The task is to find, among 11 crystals that contain aluminium, one with an effective electron mass of 0.26 mₑ (within 0.01 mₑ). Candidates are calculated one by one using PBE in GPAW. Before the calculations, each structure was relaxed with PBEsol.

Earlier calculations give the band gap for each candidate:

\begin{tabular}{lr}
\hline
candidate & band gap (eV) \\
\hline
ZnAl4CdO8 (F-43m) & 3.272 \\
AlGaInN3 (Cmc2\_1) & 1.463 \\
AlGaIn2S6 (P1) & 1.469 \\
AlGaInAs3 (Imm2) & 0.551 \\
Lu2ScAlO6 (P4/mmm) & 2.680 \\
AlGa2SbAs2 (Pmn2\_1) & 0.606 \\
Al2O3 (C2/m) & 4.679 \\
AlGa4InAs2P4 (Cm) & 1.295 \\
Al3Ga3Sb2As2P2 (Pm) & 0.710 \\
AlGaInSb3 (Cm) & 0.353 \\
AlBSbP (P3m1) & 0.732 \\
\hline
\end{tabular}

In earlier results for crystals that contain aluminium, the effective electron mass was mostly larger where the band gap was larger. This helps decide which candidate to try.

We start with AlGaInAs3 and get 0.04 mₑ. Since the result is too low, we turn to Lu2ScAlO6, which has a larger band gap (2.680 eV). It gives 0.47 mₑ. The linear estimate is a band gap of about 1.640 eV. AlGaIn2S6, whose band gap is 1.469 eV, comes nearest and gives 0.26 mₑ. This crystal meets the target, and we stop.